### Step by step: choosing the share of Cl replaced by Br for a wanted lattice parameter a in HfTiCl8 (P2)

The task was to find the share of Cl replaced by Br that brought the lattice parameter a of HfTiCl8 (P2) to 6.2480 Å, within 0.0100 Å. Each run was a PET-MAD-S 1.6+D3(BJ) calculation done in UPET. We could only run calculations at 0, 12.5, 62.5, 75 and 100 %, so we limited the search to these settings.

The first run, at 100 %, gave 6.4349 Å.

We had started at one end of the range, and the result there was already too high. Because no setting lay further out on that side, the search could only continue in the other direction. The next run used 62.5 % and returned 6.2495 Å. Since this was close enough to the target of 6.2480 Å, no further runs were needed.